Searching crystals of space group I-4m2 for a target bulk modulus

We search 15 crystals of space group I-4m2 for one with a bulk modulus of 85.9 GPa, within 5.0 GPa. Each candidate is calculated in turn with LDA in CP2K. The volume per atom of each candidate is known from previous calculations and is given in the table.

| candidate | volume per atom (Å³) |
|---|---|
| Sc2AlN3 | 12.58 |
| Hg5Se2S3 | 26.09 |
| GaIn2Bi2P | 30.38 |
| GaIn2As2P | 24.87 |
| Ge5Pb | 24.19 |
| Al2GaP3 | 19.91 |
| In2CuBiSe2 | 27.57 |
| GaIn2Sb2P | 28.68 |
| In2BSb3 | 27.74 |
| Al2InP2N | 17.33 |
| AlIn2AsP2 | 23.94 |
| AlGa2N3 | 10.86 |
| Ga2InAs3 | 23.96 |
| Al2TlP3 | 21.94 |
| Si2Ge3Sn | 22.60 |

Earlier results for crystals of space group I-4m2 show that those with a larger volume per atom mostly have a lower bulk modulus. This guides the choice of candidates. The search begins with Ga2InAs3. Its calculated bulk modulus is 65.7 GPa. This is too low, so we go to a crystal with a smaller volume per atom: Al2TlP3, whose volume per atom is 21.94 Å³. It gives 78.7 GPa. Linear estimation from the last two results points to a volume per atom of about 20.82 Å³. Next is Al2GaP3, closest at 19.91 Å³, giving 89.2 GPa. This crystal is the one we were looking for.